Suppose we need the product of resistivity and mean free path of V (bcc) to be 3.20 ×10⁻¹⁶ Ω m², to within 0.01 ×10⁻¹⁶ Ω m². At which pressure does that happen? Calculations with revPBE in Elk 10.4.9 can tell us. One detail to keep in mind is that the crystal structures were relaxed with PBEsol before these calculations were made. You cannot pick any value you like here. Runs are possible at 0, 4, 8, 12 and 16 GPa, and at no other settings.

Starting at 0 GPa, the result is 3.38 ×10⁻¹⁶ Ω m². The first run already used a setting at the end of the range, and its value came out too high. That leaves only the settings on one side of it, so the next run uses 8 GPa. It gives 3.26 ×10⁻¹⁶ Ω m². Next, we draw a straight line through the last two points. It meets the target near 12.0 GPa, so we run at 12 GPa, the closest setting, and get 3.20 ×10⁻¹⁶ Ω m². This result is close enough to the target of 3.20 ×10⁻¹⁶ Ω m², and the search stops here after three runs.